SrZr2PbO6 (Pmm2): adjusting biaxial strain in the (010) plane to reach a target volume per atom

At which biaxial strain in the (010) plane does the volume per atom of SrZr2PbO6 (Pmm2) reach 15.217 Å³, within 0.030 Å³? We answer this with MACE-MPA-0 calculations in MACE. Only the settings -1.6, -0.8, 0, +0.8 and +1.6 % are available, so the search is limited to these values.

The first run, at +1.6 %, gives 15.374 Å³. Our value is too high, and stretching a crystal usually gives it more volume. The search therefore moves to +0.8 %, where we get 15.219 Å³. The value lies within the tolerance of the target, so no further runs are needed.